## A search among films that contain scandium for a prescribed minimum direct gap

Calculations with r2SCAN in VASP are used to identify which of 9 films that contain scandium has a minimum direct gap of 1.32 eV, within 0.03 eV. The candidates are treated one at a time.

The following table lists the mean nearest-neighbour distance of the candidates, taken from earlier calculations.

```
candidate	crystal structure	film	mean nearest-neighbour distance (Å)
ScInN2(110)	P4/mmm	9.1 Å	2.23
Sc5GaN6(010)	C2/m	9.4 Å	2.08
Sc3In2N5(010)	Immm	9.1 Å	2.24
YSc5N6(010)	Cmmm	6.8 Å	2.25
ScBN2(11-20)	P3m1	4.6 Å	1.63
ScCuTe2(11-20)	P3m1	6.4 Å	2.64
YSc2InN4(100)	I4/mmm	7.0 Å	2.27
Sc2TaNbO8(001)	Immm	3.4 Å	2.01
YSc2AlInN5(010)	Imm2	9.2 Å	2.18
```

For films that contain scandium, earlier results indicate that the minimum direct gap is mostly smaller where the mean nearest-neighbour distance is larger. The choice of the next candidate follows this.

The search begins with Sc5GaN6(010), which gives 1.50 eV. This is too high, so a crystal with a larger mean nearest-neighbour distance is taken next: ScInN2(110), whose mean nearest-neighbour distance is 2.23 Å. It gives 0.91 eV. A straight line through the last two results puts the target at a mean nearest-neighbour distance of about 2.13 Å. YSc2AlInN5(010) comes nearest among those left, at 2.18 Å. It gives 1.34 eV. Having reached the target after three runs, the search ends with this crystal.